We have 12 crystals of three elements, and we want the one whose shear modulus comes to 18.63 GPa, give or take 2.00 GPa. Each candidate gets its own SevenNet-l3i5+D3(BJ) calculation in SevenNet 0.13.0.

From earlier calculations, we already know the mean nearest-neighbour distance of each candidate:

| candidate | mean nearest-neighbour distance (Å) |
|---|---|
| Bi4SeS5 (Pm) | 2.7807 |
| YPdSb (half-Heusler) | 2.8268 |
| Sn2I3Br (P3m1) | 3.1181 |
| ScIn3O6 (R-3) | 2.1145 |
| Al2CO (F-43m) | 1.8987 |
| Ga3InS4 (P3m1) | 2.3904 |
| CdGeO3 (R-3c) | 1.9874 |
| Mg3CdO4 (P-43m) | 2.0176 |
| Zr2Hf3S10 (C2/m) | 2.5429 |
| YScO3 (Pnma) | 2.1209 |
| Ga2InAs3 (P6_3mc) | 2.5021 |
| ZrHfCl8 (P2) | 2.3927 |

Earlier results give a useful rule for crystals of three elements: where the mean nearest-neighbour distance is larger, the shear modulus is mostly lower. We let this guide the choice.

Starting with ScIn3O6, the shear modulus is 62.97 GPa. The result exceeds the target, so a larger mean nearest-neighbour distance is needed. Bi4SeS5 has 2.7807 Å and gives 18.04 GPa. This is the crystal we were looking for, so the search ends here.